Question: which pressure brings the lattice parameter c of Y3AlO6 (R3) to 13.6760 Å, within 0.0300 Å? Method: PBEsol in Quantum ESPRESSO. No setting other than 0, 3, 6, 9 and 12 GPa is open for a run.

At 0 GPa, the first result is 14.1819 Å.

The value so far is too high. It is known that pressure usually shortens the lattice parameters. The next setting is therefore 6 GPa. It gives 13.8387 Å.

A linear estimate from the last two runs puts the target near 8.8 GPa. The run is made at 9 GPa, the closest available setting. The result is 13.6691 Å.

This lies close enough to the target of 13.6760 Å. The search stops after three runs.

All runs described above are listed below in the order they were made.

```
pressure (GPa)    c (Å)
0               14.1819
6               13.8387
9               13.6691
```